**The volume per atom of SiGe2Sn (P-4m2) as a function of biaxial strain in the (001) plane**

For SiGe2Sn (P-4m2), which biaxial strain in the (001) plane brings the volume per atom to 25.146 Å³, give or take 0.040 Å³? We find out by running PET-MAD-S 1.6 in UPET. Calculations can be done at -1, 0, +1 and +2 % and at no other settings.

The first run, at 0 %, gives 24.862 Å³. The current value is too low. From physics, stretching a crystal usually gives it more volume, so the search moves on to +2 %. The result is 25.395 Å³. A straight line through the last two runs reaches the target at about +1.1 %. The nearest available setting is +1 %, and it gives 25.137 Å³. This lands close enough to 25.146 Å³, and we stop.